### Finding the strain along [100] under uniaxial stress at which Si6Sn5C (Cm) reaches a target transverse strain

Here the task is to find which strain along [100] under uniaxial stress gives Si6Sn5C (Cm) a transverse strain of 0.7 %, within 0.1 %, and PET-OMat-S calculations in UPET do the work. What we have to work with is a fixed set of settings, namely -2.4, -1.2, +1.2 and +2.4 %.

Our opening run at -1.2 % yields 0.5 %. What we have so far is too low. Physics helps here: a crystal that is stretched in one direction usually shrinks across it. Following that, the next setting is -2.4 %, and it gives 1.0 %. No available setting reaches the target. Between -2.4 % and -1.2 %, which are neighbours, the results straddle 0.7 % without either landing within the tolerance. The closer result belongs to -1.2 %, at 0.5 %, and if we draw a straight line between the two points, the target falls at about -1.7 %.